Among 17 sheets that contain iodine, one with a minimum direct gap of 0.852 eV, within 0.070 eV, is sought. Calculations use PBE+D3(BJ) in GPAW, one candidate per run.

Mean nearest-neighbour distance for each candidate, from earlier calculations:

| candidate | form | mean nearest-neighbour distance (Å) |
|---|---|---|
| NaGeI3 | 2 layers | 2.825 |
| YSbI6 | 2 layers | 3.021 |
| CdI2 | single layer | 3.002 |
| CdGeI4 | 2 layers | 3.001 |
| Cd2I3Cl | 3 layers | 2.872 |
| SbI3 | 3 layers | 3.023 |
| BiIO | single layer | 2.693 |
| CuI | 5 layers | 2.660 |
| CdGeI6 | single layer | 2.807 |
| Tl2Pt4Bi3I3 | single layer | 2.766 |
| ZnAl2P2I2 | single layer | 2.411 |
| InTeI | single layer | 2.769 |
| CdPbI4 | 2 layers | 3.060 |
| TiPI | single layer | 2.569 |
| Bi2I3Br3 | single layer | 2.960 |
| ZrPI | 2 layers | 2.697 |
| SbAsI6 | 2 layers | 2.896 |

Earlier results for sheets that contain iodine show that a larger mean nearest-neighbour distance mostly goes with a larger minimum direct gap. This guides the choice among sheets that contain iodine.

First run: CdGeI4, giving 2.393 eV. To bring the value down, a crystal with a smaller mean nearest-neighbour distance is taken: TiPI, at 2.569 Å. Its result is 0.922 eV. The target of 0.852 eV is met by this crystal, and the search stops here.